Matching a target shear modulus among crystals of space group P-3m1 that contain hydrogen

To identify which of 8 crystals of space group P-3m1 that contain hydrogen has a shear modulus of 20.7 GPa within 1.0 GPa, we calculate the candidates one at a time with r2SCAN+rVV10 in VASP 6.6.1. Earlier calculations provide the volume per atom for every candidate, as the following table shows.

| candidate | volume per atom (Å³) |
|---|---|
| HC | 6.31 |
| MnH2O2 | 8.63 |
| GeH | 17.01 |
| SiH | 16.03 |
| CaH2O2 | 10.48 |
| MgH2O2 | 7.73 |
| CdH2O2 | 9.71 |
| NiH2O2 | 7.44 |

Earlier results for crystals of space group P-3m1 that contain hydrogen show that those with a larger volume per atom mostly have a lower shear modulus, and this trend guides the choice among the candidates. We start with CdH2O2, whose shear modulus comes out at 27.2 GPa. To bring the value down, we select CaH2O2, whose volume per atom of 10.48 Å³ is larger, and obtain 25.6 GPa. This is too high, so we turn to a crystal with a larger volume per atom: SiH, with 16.03 Å³, gives 20.8 GPa. This crystal meets the requirement, and no further candidates need checking.